# Screening crystals that contain tellurium by band gap

There are 11 candidates, all crystals that contain tellurium. The goal is a band gap of 1.852 eV, with a tolerance of 0.060 eV. Calculations use LAK in VASP, one crystal at a time. Structure relaxation used a different method: HSE06. Below, each candidate appears with its known mean atomic mass.

| candidate | structure | mean atomic mass (u) |
|---|---|---|
| Ag3TeC3S2N3 | Cm | 49 |
| MgHg2PbTe4 | R3m | 143 |
| Cd4TeSeS2 | Cm | 90 |
| BeHg2PbTe4 | R3m | 141 |
| AgTeCN | R3m | 65 |
| Cd4Te3Se | Cm | 114 |
| Lu2SnTe | I-42d | 149 |
| ZnHg2PbTe4 | R3m | 148 |
| Cd4HgTe4Se | R3m | 124 |
| ZnAlSbTe | R3m | 85 |
| Cd4Te2SeS | Cm | 102 |

Among crystals that contain tellurium, a higher mean atomic mass mostly goes with a smaller band gap. Earlier results show this. The choice of candidate follows it. The opening candidate, Cd4Te3Se, yields 1.114 eV. Too low. ZnAlSbTe, with a lower mean atomic mass of 85 u, comes next. It yields 1.849 eV. This is the crystal that was looked for. The search took two runs.